Among 10 sheets that contain tin, the search is for a crystal with an electron affinity of 4.872 eV, allowing 0.100 eV. Each candidate's electron affinity is computed in turn with PBE+D3(BJ) in the unnamed code.

The following table gives the mean nearest-neighbour distance for every candidate, taken from earlier calculations.

```
candidate          form  mean nearest-neighbour distance (Å)
BaSnF4         2 layers                                2.343
HfSn2SeS5  single layer                                2.569
TiSn3SeS7      2 layers                                2.503
SnO            3 layers                                2.243
TiPtSnSe6      2 layers                                2.547
TiSnS4     single layer                                2.473
ZnSn2O3    single layer                                2.102
ZrHfSn2S8  single layer                                2.539
SnSe2          2 layers                                2.729
PtSnSe2S2      2 layers                                2.479
```

For sheets that contain tin, earlier work suggests a general tendency: where the mean nearest-neighbour distance is larger, the electron affinity is mostly larger as well. The search makes use of this. Beginning with SnO, the electron affinity is found to be 3.780 eV. Since the value is too low, the next candidate should have a larger mean nearest-neighbour distance. BaSnF4, with 2.343 Å, gives 2.159 eV. Here the rule of thumb fails: BaSnF4 moves the result away from the target, showing that the mean nearest-neighbour distance does not tell the whole story. The search carries on. Since the value is too low, the next candidate should have a larger mean nearest-neighbour distance. SnSe2, with 2.729 Å, gives 5.276 eV. Since the value is too high, the next candidate should have a smaller mean nearest-neighbour distance. HfSn2SeS5, with 2.569 Å, gives 5.519 eV. The outcome for HfSn2SeS5 runs against the rule of thumb and takes the value away from the target. Other factors besides the mean nearest-neighbour distance must play a part, and the search continues. Since the value is too high, the next candidate should have a smaller mean nearest-neighbour distance. PtSnSe2S2, with 2.479 Å, gives 4.818 eV. This crystal is therefore the one sought, and the search ends here.